### Adjustment of biaxial strain in the (001) plane toward a set density of states near the Fermi level for Ca2CrO4 (I4/mmm)

At which biaxial strain in the (001) plane does the density of states near the Fermi level of Ca2CrO4 (I4/mmm) come to 0.31 states/eV per atom, within 0.01 states/eV per atom? This was answered with PBE calculations in GPAW. Runs were possible only at -1.5, 0, +1.5 and +3 %.

The first run, at 0 %, gave 0.35 states/eV per atom.
One run above the target left the direction open, so the next was made at +3 %. It gave 0.50 states/eV per atom.
A straight line through the two latest runs gave about −0.8 % for the target, so the next run was at −1.5 %, the closest available. It gave 0.31 states/eV per atom.
That met the target of 0.31 states/eV per atom within the tolerance, which closed the search.